### Adjusting the biaxial strain in the (001) plane to obtain a target mean nearest-neighbour distance for TiO2 (I4_1/amd)

The aim was to find the biaxial strain in the (001) plane at which the mean nearest-neighbour distance of TiO2 (I4_1/amd) reached 1.929 Å within 0.002 Å. This was determined from LDA calculations in VASP. The grid of settings comprised -1, 0, +1 and +2 % only.

Starting at 0 %, we obtained 1.917 Å. The result was too low. It is known that stretching a crystal usually moves its atoms apart. The search therefore moved to +2 %, and this run gave 1.944 Å. From the last two points, a linear estimate put the target at roughly +0.9 %. The closest setting, +1 %, was used next and gave 1.930 Å. The value was within the tolerance, and the search was complete after three runs.